The question is which of 8 crystals that contain molybdenum has a formation energy of -2.545 eV/atom, within 0.090 eV/atom. The formation energy is calculated for one candidate at a time, with PBE in GPAW 26.7.0.

Before the search, the mean atomic mass is known for all candidates. Here are the values.

\begin{tabular}{lrr}
\hline
candidate & structure & mean atomic mass (u) \\
\hline
HfMo3N4 & P4/mmm & 65.3 \\
TaMo2Si6 & C222 & 60.2 \\
W3Mo4 & C2/m & 133.6 \\
NbMoO5 & I4mm & 38.4 \\
Cr2MoSn6 & C222 & 101.4 \\
Ti2VMoO8 & Cmm2 & 30.9 \\
ReW6Mo & P-4m2 & 173.2 \\
KMo2S6 & Fd-3m & 47.0 \\
\hline
\end{tabular}

Within crystals that contain molybdenum, crystals with a higher mean atomic mass mostly show a higher formation energy. This comes from earlier results. It guides which candidate we try.

The first candidate is KMo2S6. Its formation energy comes out at -0.376 eV/atom.

This is above the target. A lower mean atomic mass should help. Ti2VMoO8 has a mean atomic mass of 30.9 u, and its result is -2.516 eV/atom.

The result lies within the tolerance. So this is the crystal sought.